**Mean nearest-neighbour distance of NbAl5 (P6_322) as a function of strain along [0001] under uniaxial stress**

Calculations with AM05 in VASP are used to determine the strain along [0001] under uniaxial stress at which NbAl5 (P6_322) has a mean nearest-neighbour distance of 2.807 Å, within 0.002 Å. Calculations are available only at -1.6, -0.8, 0, +0.8 and +1.6 %, so the question can be answered only for these settings.

The first run, at 0 %, gives 2.789 Å. It is known that stretching a crystal usually moves its atoms apart. With the current value too low, the search therefore continues at +1.6 %, where the result is 2.814 Å.

From a straight line through the latest two points, the target is expected at about +1.15 %. The next run therefore uses +0.8 %, the closest available setting, and yields 2.802 Å. The target 2.807 Å falls between the results for +0.8 % and +1.6 %, which are adjacent settings. Both miss the tolerance. Closest: +0.8 %, at 2.802 Å. A straight line between the two results crosses the target near +1.13 %.

The following table collects every run described in this article, arranged in the sequence in which it was performed.

```
strain (%)  mean nearest-neighbour distance (Å)
0                                         2.789
1.6                                       2.814
0.8                                       2.802
```